Using VASP with PBEsol, we vary the pressure for NbRu3 (Cu3Au type) until its minimum optical phonon frequency comes to 151.5 cm⁻¹, within 0.7 cm⁻¹. Only the settings 0, 2.5, 5, 7.5 and 10 GPa can be computed, and the search is restricted to them.

The search begins at 0 GPa, which gives 143.8 cm⁻¹. Run one was made at the edge of the available settings. Its value was too low, which leaves settings on one side only. Setting 5 GPa comes next and gives 151.1 cm⁻¹. This is within the tolerance, so the search stops here.